Among 12 crystals that contain gold, we look for one with a formation energy of -1.01 eV/atom, within 0.03 eV/atom. We calculate candidates one by one with SCAN in VASP.

Below we list the mean atomic mass of the candidates, known beforehand.

| candidate | mean atomic mass (u) |
|---|---|
| Au3Pd4Sn2 (P-3m1) | 139.33 |
| AuPdGe2 (Pmn2_1) | 112.16 |
| CsAu3Se2 (P-3m1) | 146.96 |
| MgAu3 (Cu3Au type) | 153.80 |
| Sc4Au4Ge3Sn (P-43m) | 108.69 |
| ScAuSn (half-Heusler) | 120.21 |
| AuPdSn8 (C222) | 125.31 |
| CsAu3S2 (P-3m1) | 131.32 |
| Y2MgAu2Sn (P3m1) | 119.13 |
| ScAuTe2 (R-3m) | 124.28 |
| AuPdSn4 (P4/mmm) | 129.71 |
| Ta3Au (Pm-3n) | 184.95 |

Earlier results on crystals that contain gold point to a trend: where the mean atomic mass is higher, the formation energy is mostly higher. This trend guides the choice.

We start with MgAu3, whose formation energy comes out at -0.48 eV/atom. That is too high, so we turn to a crystal with a lower mean atomic mass: ScAuTe2, with 124.28 u. It gives -0.81 eV/atom. Since the value lies above the target, we move to a lower mean atomic mass and take AuPdGe2, at 112.16 u. It yields -0.26 eV/atom. Against the rule of thumb, AuPdGe2 leaves us further from the target, which shows the limits of the mean atomic mass as a guide. We need a lower value, so we choose Sc4Au4Ge3Sn, with a lower mean atomic mass of 108.69 u. Its result is -0.99 eV/atom. This crystal meets the requirement, and we end the search.